# Finding a crystal with the right bulk modulus among crystals of space group Cm

The question here is which of 12 crystals of space group Cm has a bulk modulus of 102.36 GPa, within 3.00 GPa. We calculate the bulk modulus one candidate at a time with PET-MAD-S 1.6+D3(BJ) in UPET 0.3.1. Here is the mean nearest-neighbour distance for each candidate, known from earlier calculations:

```
candidate	mean nearest-neighbour distance (Å)
Al4SbAs2P	2.433
Tl2Pt4Bi3I3	2.748
Hf2SeS3	2.559
Al2B3As4P	2.122
AlIn7S8	2.473
In4TeSeS2	2.585
YGaIn2N4	2.060
Ga2In4Se5S	2.515
ZrHf2Se4S2	2.599
W3Se2S4	2.430
Bi3SbTe3SeS2	2.813
TiMo3Se2S6	2.422
```

Among crystals of space group Cm, earlier results show that a larger mean nearest-neighbour distance mostly comes with a lower bulk modulus. This guides which candidate we try next.

We start with YGaIn2N4, and its bulk modulus comes out as 137.27 GPa.

Too high. TiMo3Se2S6, whose mean nearest-neighbour distance is 2.422 Å, is larger in mean nearest-neighbour distance and gives 42.34 GPa.

If we draw a straight line through the last two points, the target sits near a mean nearest-neighbour distance of 2.193 Å. The nearest remaining candidate is Al2B3As4P, at 2.122 Å, which gives 101.66 GPa.

That matches the target of 102.36 GPa, and we can stop after three runs.